# Choosing the biaxial strain in the (001) plane that gives Mn2Fe3Ni5 (P2/m) its target maximum atomic spin moment

Problem: at which biaxial strain in the (001) plane does the maximum atomic spin moment of Mn2Fe3Ni5 (P2/m) reach 3.306 μB, to within 0.008 μB? This is answered by calculations with PBE in Quantum ESPRESSO. Only -3, -1.5, 0, +1.5 and +3 % may be used as settings for the runs.

At -3 % the result is 2.705 μB. Since the first run was already at an end of the range and came out too low, all remaining settings lie on one side. 0 % is next and gives 3.240 μB. The step was in the correct direction yet fell short, so we move further, to +3 %, and obtain 3.323 μB. The results at 0 % and +3 % bracket the target. At +1.5 %, between them, we obtain 3.285 μB. The target of 3.306 μB falls between the results for +1.5 % and +3 %, which are adjacent settings, yet neither result is within the tolerance. We therefore report the closest, +3 %, at 3.323 μB. Linear interpolation between the two places the target at roughly +2.3 %.